Our task is to find the biaxial strain in its plane for which the mean nearest-neighbour distance of InSbTe3 (single layer) comes to 2.9584 Å, allowing a deviation of 0.0010 Å. The calculations are done with PBEsol in Quantum ESPRESSO. Keep in mind that the search is limited to the settings -1.5, -0.75, 0, +0.75 and +1.5 %, because runs can only be carried out at these.

A first run at -1.5 % returns 2.9443 Å.

The result so far is too low. Since stretching a crystal usually moves its atoms apart, the next setting should lie on the side that corrects this, so we ran -0.75 %, which gave 2.9512 Å.

From a linear estimate based on the last two runs, about +0.03 % should reach the target. The closest setting available is 0 %, giving 2.9578 Å.

This result meets the target within the tolerance, so we stopped the search at this point.

The table below lists every run described above, in the order in which it was made.

| strain (%) | mean nearest-neighbour distance (Å) |
|---|---|
| -1.5 | 2.9443 |
| -0.75 | 2.9512 |
| 0 | 2.9578 |